**A search over the biaxial strain in the (001) plane for a given volume per atom of Ti3WO8 (C2/m)**

Using r2SCAN in VASP, we searched for the biaxial strain in the (001) plane at which the volume per atom of Ti3WO8 (C2/m) equalled 10.67 Å³ within 0.01 Å³. Runs could be carried out only at -1, 0, +1 and +2 %, so the search was restricted to these settings.

The first run, at 0 %, gave 10.75 Å³. At this stage the value was too high. It is known that stretching a crystal usually gives it more volume. The search therefore continued with -1 %, and the result was 10.67 Å³. This was within the tolerance of the target, and the search ended after two runs.